Screening crystals that contain antimony for their bulk modulus

We look among 9 crystals that contain antimony for one with a bulk modulus of 43 GPa, within 1 GPa. The bulk modulus is calculated with PBE+D3(BJ) in CP2K 2026.2, one candidate after another. The following table gives the mean nearest-neighbour distance for each candidate. All values come from earlier calculations.

```
candidate  structure  mean nearest-neighbour distance (Å)
AlInSbN         P3m1                               2.1618
Al4Sb3As       P-43m                               2.5644
AlInSbAs        P3m1                               2.5650
Al4SbAs3        Pmm2                               2.4835
SbBr3           C2/m                               2.8456
AlInSbP         P3m1                               2.4932
GaInSbAs         R3m                               2.6223
In4SbP3        I-42m                               2.5951
In4Sb2AsP      P-42m                               2.6722
```

The search is guided by a trend seen in earlier results for crystals that contain antimony, namely that those with a larger mean nearest-neighbour distance mostly have a lower bulk modulus.

The first candidate is AlInSbP. Its bulk modulus is 58 GPa. This is too high, so the next candidate should have a larger mean nearest-neighbour distance. We take In4Sb2AsP, with a mean nearest-neighbour distance of 2.6722 Å, and obtain 49 GPa. Drawing a straight line through the last two results, we expect the target near a mean nearest-neighbour distance of 2.7915 Å. The closest remaining candidate is SbBr3 (2.8456 Å), which yields 12 GPa. The search ends here without a match. Taken together, the results so far and the rule that guided the search place the wanted crystal at a mean nearest-neighbour distance between 2.6722 Å and 2.8456 Å. However, none of the candidates still untried falls in that interval. The nearest result came from In4Sb2AsP, with 49 GPa.